Looking for a target mean nearest-neighbour distance among crystals with the rock-salt structure

Take 9 crystals with the rock-salt structure. We're looking for a mean nearest-neighbour distance of 2.54 Å, to within 0.03 Å. We compute one candidate at a time, with rev-vdW-DF2 in Quantum ESPRESSO 7.5.

First, the mean atomic mass. We already have it for all of them:

| candidate | mean atomic mass (u) |
|---|---|
| NbC | 52.5 |
| GaSe | 74.3 |
| CdTe | 120.0 |
| VN | 32.5 |
| GaTe | 98.7 |
| NbN | 53.5 |
| HgI | 163.7 |
| TaN | 97.5 |
| GaSb | 95.7 |

For crystals with the rock-salt structure, a higher mean atomic mass mostly goes with a larger mean nearest-neighbour distance. That is what earlier results show. So it guides our choice.

Start with VN. It comes out at 2.05 Å. Below target. Next is GaSe, whose mean atomic mass is higher, at 74.3 u. We get 2.75 Å. Put a straight line through the last two results. It puts the target at a mean atomic mass of about 61.8 u. Of those left, NbN comes closest, at 53.5 u. It gives 2.21 Å. Here is where the search stands after three runs. Going by the results and the rule that guided us, the crystal we want should have a mean atomic mass between 53.5 u and 74.3 u. No candidate left to try sits in that window. The closest result was for GaSe, with 2.75 Å.